Our goal is a crystal with a formation energy of -0.71 eV/atom, allowing 0.08 eV/atom either way. There are 15 crystals of space group Imm2 to choose from, and each calculation, done with MACE-MPA-0+D3(BJ) in MACE, covers one of them.

Earlier calculations give the volume per atom for each candidate, as listed here.

```
candidate      volume per atom (Å³)
Al2SeS2                        22.2
KNO2                           18.8
SnSiO4                         20.5
MgHg4Te5                       34.9
Ga3SbP2                        22.7
Cd4Hg4Te3Se4S                  31.0
Ga2BP3                         16.9
Mg6SiGeSn                      22.0
Al3PN2                         12.9
In2BP3                         20.2
AlGaInSb3                      30.6
Al2GaSbAs2                     24.5
HfSi2SnO8                      10.1
SiGe2SnO8                       9.8
Zr3Ge3N8                       12.1
```

This trend holds for crystals of space group Imm2 in earlier results: a larger volume per atom mostly comes with a higher formation energy. It helps us decide which candidate to try.

First up is HfSi2SnO8, with a result of -2.73 eV/atom.

This is too low, so a crystal with a larger volume per atom is chosen next: AlGaInSb3, with a volume per atom of 30.6 Å³. It gives -0.07 eV/atom.

A straight line through the last two results puts the target at a volume per atom of about 25.7 Å³. Of the remaining candidates, Al2GaSbAs2 comes nearest (24.5 Å³), and it gives -0.28 eV/atom.

From the last two results, a straight line points to a volume per atom of about 12.0 Å³. Among those left, Zr3Ge3N8 is closest with 12.1 Å³. The calculation gives -0.71 eV/atom.

This crystal meets the target, and we have found it after four runs.